Identifying a crystal with a given effective electron mass among crystals that contain arsenic

The task is to find, among 10 crystals that contain arsenic, a crystal whose effective electron mass is 0.422 mₑ, within 0.020 mₑ. Each candidate is calculated in turn with mBJ as implemented in VASP 6.6.1. All structures used here were relaxed beforehand with PBEsol. For each candidate, the minimum direct gap from earlier calculations is given in the table below.

```
candidate,structure,minimum direct gap (eV)
In3As2P,P3m1,0.84
Si3GeAs4SeO,P1,1.09
Ga2In2SbAs3,Pm,0.33
BaMg2As2,P-3m1,2.32
NaAsTeSe,P3m1,0.85
B3SbAsP,P3m1,2.00
Si2As2O,Cmc2_1,1.81
AlGaInAs3,P3m1,1.05
Li2NbAsO6,R3,4.23
GaIn2BAs4,I-4,1.25
```

In crystals that contain arsenic, as earlier results show, those with a larger minimum direct gap mostly also have a larger effective electron mass. The search is directed accordingly.

1. The first candidate is GaIn2BAs4, with an effective electron mass of 0.096 mₑ.
2. This is too low, so a crystal with a larger minimum direct gap comes next: B3SbAsP, whose minimum direct gap is 2.00 eV. It gives 0.330 mₑ.
3. A linear estimate from the last two results places the target near a minimum direct gap of 2.29 eV. The closest remaining candidate is BaMg2As2 (2.32 eV), which yields 0.424 mₑ.

This crystal matches the target of 0.422 mₑ within the tolerance and is the one that was looked for.